# Dependence of the density of Pb (fcc) on the share of Pb replaced by Al and search for a target value

For Pb (fcc), the share of Pb replaced by Al is sought at which a density of 11.4 g/cm³ is obtained, with a tolerance of 0.4 g/cm³. All runs were carried out with r2SCAN+rVV10 in VASP 6.6.1. Only the settings 0, 25, 50, 75 and 100 % could be sampled in the runs.

A first run at 100 % gives 2.8 g/cm³. With the first run placed at the extreme setting and its value too low, all remaining candidates lay on one side. Of these, 50 % was calculated next and yielded 8.0 g/cm³. The straight line through the two latest values crosses the target at roughly 17 %. Accordingly, 25 % is chosen as the nearest available setting, and 9.6 g/cm³ is obtained. Since the last step was in the right direction but insufficient, the setting is moved on to 0 %, giving 11.2 g/cm³. The target value, 11.4 g/cm³, is thus reached within the tolerance, and the search was stopped.

The calculations discussed in this section are collected below, listed in the order in which they were made.

```
share replaced (%)  density (g/cm³)
100                             2.8
50                              8.0
25                              9.6
0                              11.2
```